Screening of crystals that contain sulfur for a target minimum direct gap

Calculations with PBEsol in GPAW are performed on one candidate at a time to find which of 10 crystals that contain sulfur has a minimum direct gap of 1.285 eV, within 0.100 eV.

The formation energy of each candidate, known from earlier calculations, is listed in the following table.

```
candidate,formation energy (eV/atom)
YScB2S6 (R-3),-1.15
KIrS2 (P-3m1),-0.77
CaMgS2 (R-3m),-1.83
Zn2BeHg3S6 (Cm),-0.49
BeCd2Te2S (I-4m2),-0.42
MgTiIn2S6 (R3),-0.95
HfSO (P2_13),-2.60
Ga2CS (R3m),-0.03
CdHgSnS4 (I-4),-0.40
Rb2Pd3S4 (Fddd),-0.77
```

Earlier results for crystals that contain sulfur show that those with a higher formation energy mostly have a smaller minimum direct gap. This trend was used to guide the choice of candidates.

Calculation of Ga2CS as the first candidate yields 1.129 eV.

This result is too low, so a crystal with a lower formation energy is taken next: CdHgSnS4, with a formation energy of -0.40 eV/atom. It gives 0.942 eV.

The result for CdHgSnS4 moved away from the target, contrary to the rule of thumb, so the formation energy alone does not decide the outcome. The search is nevertheless continued. To raise the result, a crystal with a lower formation energy is selected: KIrS2 (-0.77 eV/atom). Its calculation yields 1.357 eV.

The target of 1.285 eV is reached within the tolerance, and the search was completed after three runs with this crystal.